It is to be determined at which pressure the lattice parameter c of GaBN2 (P-62m) is 6.21 Å, with a tolerance of 0.02 Å. rev-vdW-DF2 calculations in VASP 6.6.1 are used for this. Calculations can be carried out only at the following settings: 0, 0.5, 1 and 2 GPa.

A first run was made at 0.5 GPa, giving 6.42 Å.

Because pressure usually shortens the lattice parameters, a value that is too high indicates on which side the next setting should lie. The run is therefore made with 2 GPa. It gives 6.20 Å.

The tolerance is met, so the search is ended here.

From interpolation between the runs, exactly 6.21 Å is estimated to occur at about 1.932 GPa.